**Searching crystals with the half-Heusler structure that contain tin for a wanted minimum optical phonon frequency**

Using r2SCAN in VASP, candidates among 14 crystals with the half-Heusler structure that contain tin are calculated one by one until one has a minimum optical phonon frequency within 3.00 cm⁻¹ of 173.66 cm⁻¹.

The mean nearest-neighbour distance of each candidate is known from earlier calculations:

| candidate | mean nearest-neighbour distance (Å) |
|---|---|
| TiPdSn | 2.67 |
| LaPdSn | 2.97 |
| InNiSn | 2.67 |
| MnPtSn | 2.69 |
| HfPdSn | 2.74 |
| HfPtSn | 2.74 |
| ThNiSn | 2.84 |
| HfNiSn | 2.63 |
| CePdSn | 2.90 |
| MnAuSn | 2.75 |
| MgAuSn | 2.79 |
| ThPdSn | 2.94 |
| ZrPdSn | 2.75 |
| YPdSn | 2.87 |

Since earlier results for crystals with the half-Heusler structure that contain tin mostly pair a larger mean nearest-neighbour distance with a lower minimum optical phonon frequency, this trend directs the search. Starting with LaPdSn, the result is 87.09 cm⁻¹. That is too low, so a crystal with a smaller mean nearest-neighbour distance comes next: HfNiSn, with a mean nearest-neighbour distance of 2.63 Å. It gives 172.15 cm⁻¹. The search therefore ends here, after two runs, with the crystal that reaches 173.66 cm⁻¹.